Screening crystals of the CsCl type by lattice parameter a

The aim is to find, among 9 crystals of the CsCl type, a crystal whose lattice parameter a comes to 2.87 Å within 0.04 Å. The lattice parameter a of one candidate at a time is calculated with MS2 in VASP 6.6.1.

The following table lists the candidates together with their mean atomic masses, which were available beforehand.

| candidate | mean atomic mass (u) |
|---|---|
| VMn | 52.9 |
| FePd | 81.1 |
| WSi | 106.0 |
| AlRu | 64.0 |
| KI | 83.0 |
| CoSi | 43.5 |
| TiRu | 74.5 |
| LaZn | 102.1 |
| BeNi | 33.9 |

The choice of candidates followed a trend seen in earlier results for crystals of the CsCl type, where a higher mean atomic mass mostly comes with a larger lattice parameter a.

The search begins with TiRu, and the calculation gives 3.07 Å. That result is too high, so the next candidate is a crystal with a lower mean atomic mass: AlRu, whose mean atomic mass is 64.0 u. It gives 2.98 Å. From a straight line through the previous two points, the target should correspond to a mean atomic mass of about 51.2 u. The candidate nearest to this is VMn, with 52.9 u, which gives 2.85 Å. With this the search ended, since this crystal meets the target of 2.87 Å, after three runs in total.